This search looks for the biaxial strain in the (001) plane that brings the strain normal to the plane of Si4SnC5 (Imm2) to 0.577 %, within 0.070 %, using PBEsol in VASP. Calculations are available at -1, -0.5, +0.5 and +1 % and at no other settings.

First run at -0.5 % gives 0.375 %.

A crystal that is stretched in a plane usually gets thinner across it. With the current value too low, that points to -1 %, which gives 0.746 %. Search ends without a match. 0.577 % lies between the results of the neighbours -1 % and -0.5 %, yet both miss the tolerance. -1 % comes closest at 0.746 %, and linear interpolation puts the target near -0.77 %.